The task is to find the biaxial strain in the (10-10) plane at which Si5SnC6 (P3m1) has a volume per atom of 10.643 Å³, give or take 0.030 Å³. We use PBEsol in GPAW and try one setting after another. Only -3.6, -2.4, -1.2 and 0 % are available as settings for the runs, and any answer must be chosen from among them.

A first run at 0 % gives us 11.257 Å³. With a value that is too high, we can use what physics tells us to pick the next setting. In this case stretching a crystal usually gives it more volume, which points toward -2.4 %, and that setting gives 10.836 Å³. A straight line through the last two runs reaches the target at about -3.5 %. The nearest setting available is -3.6 %, and it gives 10.631 Å³. That result is close enough to the target, 10.643 Å³, and the search ends after three runs.